Ti3VO8 (C2/m): search over biaxial strain in the (100) plane for a target density

Goal: a density of 4.339 g/cm³ for Ti3VO8 (C2/m), within 0.005 g/cm³, by tuning the biaxial strain in the (100) plane. Calculations: PBEsol in Quantum ESPRESSO 7.5. For this, I am restricted to runs at -1.5, -0.75, 0, +0.75 and +1.5 %.

Run 1 at 0 %: 4.386 g/cm³.

So far the result is too high. I know that stretching a crystal usually lowers its density, so the next setting to try was +0.75 %. It gave 4.362 g/cm³.

By a straight line through the last two results, the target lies at about +1.47 %. I ran the nearest setting, +1.5 %, and got 4.339 g/cm³.

Close enough to 4.339 g/cm³. Search done.